For TiC (rock salt), we look for the pressure that brings the lattice parameter a to 4.307 Å, allowing a tolerance of 0.002 Å. Each run is a calculation with revTPSS in VASP. We should keep in mind that runs can only be made at the following settings: 0, 3, 6 and 9 GPa.

A first run at 0 GPa yields 4.322 Å. The value so far is too high. Since pressure usually shortens the lattice parameters, the next setting should lie on the side this indicates, and so we take 3 GPa, which gives 4.306 Å.

The result is close enough to the target of 4.307 Å, and no further runs are needed. For exactly 4.307 Å, interpolation between the runs gives a setting of about 2.81 GPa.